The task: find, among 14 crystals of three elements, one with a minimum optical phonon frequency of 55.7 cm⁻¹, to within 9.0 cm⁻¹. Each candidate is calculated separately with PBEsol in Quantum ESPRESSO 7.5.

Each candidate's bulk modulus has been calculated before. The values are listed below.

| candidate | bulk modulus (GPa) |
|---|---|
| CoMoSi (half-Heusler) | 224 |
| Sr2FeH6 (Fm-3m) | 55 |
| MgTiN2 (I-42d) | 147 |
| Al3P2N (P3m1) | 102 |
| MgHgS2 (P3m1) | 58 |
| Al4AsP3 (R3m) | 83 |
| ZnAl2Se4 (I-4) | 43 |
| NaSrP (P4/nmm) | 26 |
| Hg3SeS2 (Imm2) | 57 |
| ZrPd2Si2 (I4/mmm) | 177 |
| Zn2TeSe (P3m1) | 57 |
| NbGaPt (half-Heusler) | 184 |
| AlCuTe2 (I-42d) | 58 |
| NbAlO4 (I-4m2) | 185 |

Among crystals of three elements, earlier results link bulk modulus and minimum optical phonon frequency: those with a higher bulk modulus mostly have a higher minimum optical phonon frequency. This helps us pick.

For ZrPd2Si2, the first candidate, the minimum optical phonon frequency is 74.3 cm⁻¹.

Above the target. Next candidate: MgTiN2, with a lower bulk modulus of 147 GPa. Result: 261.4 cm⁻¹.

MgTiN2 breaks the rule of thumb. Its result moved away from the target. Clearly bulk modulus is not the only factor. We go on. Since the result is too high, we choose a crystal with a lower bulk modulus. This is NaSrP, at 26 GPa. Its result is 54.3 cm⁻¹.

The result is within the tolerance of the target. We have found the crystal.